The pressure is sought at which TiTaO4 (P-4m2) has a lattice parameter a of 3.4783 Å, with a tolerance of 0.0030 Å. Calculations with PET-OMat-S in UPET 0.3.1 decide the question. Runs can be performed at 0, 4, 8, 12 and 16 GPa, and at no other setting.

Run 1: at 0 GPa, result 3.4875 Å. Present result: too high. Relevant relation: pressure usually shortens the lattice parameters. Next setting: 8 GPa. Result at 8 GPa: 3.4550 Å. The linear estimate based on the last two runs is 2.3 GPa. At 4 GPa, the nearest setting available, the result is 3.4712 Å. Between the neighbouring settings 0 GPa and 4 GPa the result passes 3.4783 Å, yet both results lie outside the tolerance. The best available setting is 4 GPa, giving 3.4712 Å. A linear estimate puts the target at roughly 2.3 GPa.